The task here is to pick out, from 11 crystals of space group Cm, one with a minimum direct gap of 1.295 eV to within 0.080 eV. The minimum direct gap is calculated one crystal after another, using PBE in CP2K. The table lists the formation energy of each candidate, known from previous calculations.

```
candidate,formation energy (eV/atom)
MgZn3O4,-1.708
Mg2ZnSi3N6,-0.694
Al2InSb2As,-0.215
LuGa3O6,-2.196
La3ScO6,-3.329
CaMg2CdS4,-1.305
Al4SbAs2P,-0.428
VGaSb4Se10,-0.236
Sb4Te5Se,-0.152
Y5GaN6,-1.392
GeSnSb4S8,-0.177
```

Earlier results for crystals of space group Cm show that those with a higher formation energy mostly have a smaller minimum direct gap. That guides which candidate to try. The first run is for Al4SbAs2P: 0.960 eV. The result is below the target, so the next candidate should have a lower formation energy. Mg2ZnSi3N6 has -0.694 eV/atom and comes out at 1.244 eV. This crystal fits the target of 1.295 eV. The search ends here.